## How to search films with (001) faces that contain antimony for a target electron affinity

We have 8 films with (001) faces that contain antimony, and we want to find one with an electron affinity of 4.236 eV, within 0.040 eV. The electron affinity is calculated with PBEsol in the unnamed code, one candidate at a time.

For each candidate, the band gap is already known from earlier calculations. The table that follows lists them.

| candidate | crystal structure | film | band gap (eV) |
|---|---|---|---|
| Rh4SbAs3Te4(001) | – | 12 Å, Sb at the surface | 0.190 |
| KNa2SbS4(001) | I-42m | 7.8 Å | 2.355 |
| PtSbAs(001) | P2_13 | 6.2 Å | 0.316 |
| InSb(001) | Pa-3 | 7.9 Å | 0.482 |
| NaSb(001) | P2_1/c | 16.4 Å | 0.697 |
| Li9Bi2Sb(001) | Immm | 7.0 Å | 0.483 |
| LaSbO4(001) | Pbcn | 7.7 Å | 2.231 |
| Na3SbSe4(001) | I-43m | 11.1 Å | 1.225 |

Earlier calculations on films with (001) faces that contain antimony show a trend that guides our choice: crystals of this kind with a larger band gap mostly have a smaller electron affinity.

We begin the search with PtSbAs(001). The result is 4.535 eV. Since the value exceeds the target, the next candidate should have a larger band gap. The calculation for NaSb(001), whose band gap is 0.697 eV, gives 2.739 eV. A straight line through the last two results puts the target at a band gap of about 0.379 eV. Of the candidates left, InSb(001) comes nearest, with 0.482 eV, and it gives 3.976 eV. Here the search stops without a result. If we follow the rule that guided it and look at the values gathered so far, the band gap we are after should be between 0.316 eV and 0.482 eV. No untried candidate sits inside those bounds. Of all the crystals we computed in three runs, InSb(001) came closest, with a value of 3.976 eV.